Finding the thickness of a film with (11-20) faces at which TaCu (R-3m) reaches a target work function

At what thickness of a film with (11-20) faces is the work function of TaCu (R-3m) equal to 3.698 eV, within 0.005 eV? We answer with PBE runs in VASP. Runs are possible only at 5.6, 7, 8.4 and 9.8 Å.

At 8.4 Å, the first run gives 3.748 eV.

One run above the target fixes no direction, so a second is made at 9.8 Å, giving 3.765 eV.

Wrong direction. Going to 7 Å, on the other side, gives 3.695 eV.

This lies within the tolerance, so the search ends after three runs.

The runs are listed below in the order in which they were made.

| thickness (Å) | work function (eV) |
|---|---|
| 8.4 | 3.748 |
| 9.8 | 3.765 |
| 7 | 3.695 |